# Determination of the biaxial strain in the (100) plane that yields a target minimum direct gap in B3P2N (Imm2)

We determine the biaxial strain in the (100) plane at which the minimum direct gap of B3P2N (Imm2) reaches 2.35 eV to within 0.01 eV, using GFN1-xTB calculations performed with tblite. Calculations could be carried out only at 0, +1, +2 and +3 %.

The first run, at 0 %, gives 2.41 eV.

A result that is too high at the outermost setting leaves only one direction open. The subsequent run therefore used +1 %, for which the value was 2.38 eV.

A linear estimate from the last two runs gives about +2.0 %. The nearest setting that can be used is +2 %, yielding 2.31 eV.

The search concludes without a suitable setting. Between the neighbouring settings +1 % and +2 % the result passes through the target of 2.35 eV, yet neither value is within the tolerance. Of the two, +1 % comes closest, with 2.38 eV, and a linear estimate places the target at roughly +1.4 %.